The task is to find, among 12 crystals that contain germanium, one whose density is 4.1 g/cm³ within 0.2 g/cm³. Calculations use PET-OMat-S in UPET, one crystal at a time.

The table gives the known mean atomic mass for every candidate.

```
candidate	structure	mean atomic mass (u)
MgGeAs2	I-42d	61.69
IrRuSiGe	P2_1	98.50
PtGeTeSe	P4/mmm	118.57
CoPdGe	P4/nmm	79.33
ScTaGe4	F222	86.07
ZrSiGe2	Amm2	66.14
ZrWGe2	P-6m2	105.08
NaRhGe3	I4mm	68.76
Zn2NiAuGe2	R3m	88.61
GeTe	rock salt	100.11
Ta2MoSi5Ge	Cm	74.55
ZrNiGe2	Immm	73.79
```

Earlier results for crystals that contain germanium show that those with a higher mean atomic mass mostly have a higher density. This guides the choice here. The search starts with PtGeTeSe, which gives 9.1 g/cm³. Too high. Next comes Ta2MoSi5Ge, with a lower mean atomic mass of 74.55 u, giving 8.5 g/cm³. The result exceeds the target, so the search moves to a lower mean atomic mass: MgGeAs2 (61.69 u) yields 4.0 g/cm³. This is the crystal the search was for, and no further candidate is checked.